At which biaxial strain in the (0001) plane does the strain normal to the plane of Cu (hcp) come to 0.639 %, within 0.100 %? This is determined by calculations with PBEsol in VASP. Runs can only be made at the following settings: -2, -1, +1 and +2 %.

At +2 %, the first calculation yields -1.516 %. Status: the value is too low. It is known that a crystal that is stretched in a plane usually gets thinner across it. Setting -1 % lies on the side this indicates, and its result is 0.655 %. The search ends here, since the result is close enough to the target. Total: two runs. From the runs, the setting for exactly 0.639 % is estimated by interpolation at about -0.98 %.